Our aim was to locate the strain along [110] under uniaxial stress at which SnO2 (rutile) has a density of 7.055 g/cm³, allowing a deviation of 0.006 g/cm³, and we did this through a series of HISS calculations in the unnamed plane-wave code. Our runs are restricted to -0.8, 0, +0.8 and +1.6 %, which means any answer must come from among these points.

The first run, at 0 %, gave 7.092 g/cm³. Since stretching a crystal usually lowers its density, and the value found so far was too high, the search shifted to +1.6 %, where the result was 7.010 g/cm³. Following a straight line through the previous two results, we expected to meet the target at about +0.72 %. The closest available setting, +0.8 %, gave 7.051 g/cm³. That is close enough to the target of 7.055 g/cm³, and no further runs were needed.